The goal here is to find the strain along [100] under uniaxial stress at which Nb2WMo2 (I4/mmm) has a density of 11.26 g/cm³, within 0.01 g/cm³. We answer this with PBE, using VASP. You may choose only among -4.5, -3, -1.5 and 0 %, since no other settings can be run.

At 0 %, the first run gives a value of 11.19 g/cm³. At this point the value is too low. It is known that stretching a crystal usually lowers its density, so the search moves to -1.5 %. The result there is 11.27 g/cm³. With this result close enough to 11.26 g/cm³, the search ends after two runs. Between the runs, an interpolation gives about -1.31 % as the point where the value equals 11.26 g/cm³ exactly.